Which of 11 crystals that contain sulfur has a band gap of 1.57 eV, within 0.08 eV? Candidates were calculated one after another with TPSS in VASP. All calculations were performed on structures relaxed beforehand with HSE06. The table below lists the known mean atomic mass of each candidate.

```
candidate     structure  mean atomic mass (u)
In2S3              R-3c                  65.2
Pb8Te3SeS4           Pm                 140.5
Mg2AlAgS4          Ama2                  39.0
ZnHg2PbS4           R3m                 100.2
Pb2SeS             R-3m                 131.4
HfCd2Cu4SnS8       Amm2                  64.5
HfCdCu2S4         I-42m                  68.3
Pb4TeSeS2          P2/m                 137.4
Mg2AlAgS4           I-4                  39.0
Pb2TeS             R-3m                 143.5
Cu4SeC4S3N4         R3m                  33.3
```

Guided by earlier results for crystals that contain sulfur, candidates were chosen on the basis that a higher mean atomic mass mostly goes with a smaller band gap among them. For Cu4SeC4S3N4, the first candidate, the calculated band gap is 2.32 eV. Next, HfCdCu2S4 was chosen for its higher mean atomic mass of 68.3 u, since the previous value was too high. It yields 1.24 eV. Following the linear estimate of about 57.6 u for the mean atomic mass, the next candidate was HfCd2Cu4SnS8 (64.5 u), which yields 0.57 eV. Contrary to expectation, HfCd2Cu4SnS8 brought the result further away. Other factors besides the mean atomic mass play a role, and the search goes on. With the value below the target, we turned to Mg2AlAgS4 (Ama2), whose mean atomic mass is lower at 39.0 u, giving 1.62 eV. Since its value matches the target of 1.57 eV within the tolerance, this crystal is the one that was looked for.